# Tuning the mean nearest-neighbour distance of AlGaSbAs (Pmm2) through the biaxial strain in the (001) plane

Question: at which biaxial strain in the (001) plane does the mean nearest-neighbour distance of AlGaSbAs (Pmm2) reach 2.509 Å, within 0.001 Å? Calculations with PBEsol in Quantum ESPRESSO answer it. Runs are possible only at -2.4, -1.6, -0.8 and 0 %.

The search starts at 0 %, which gives 2.524 Å. The current result is too high. This points to -0.8 %, because stretching a crystal usually moves its atoms apart, and the run at -0.8 % gives 2.517 Å. A straight line through the two latest runs hits the target at about -1.71 %. At -1.6 %, the nearest available setting, the result is 2.509 Å. That is close enough to the target of 2.509 Å, and the search stops after three runs.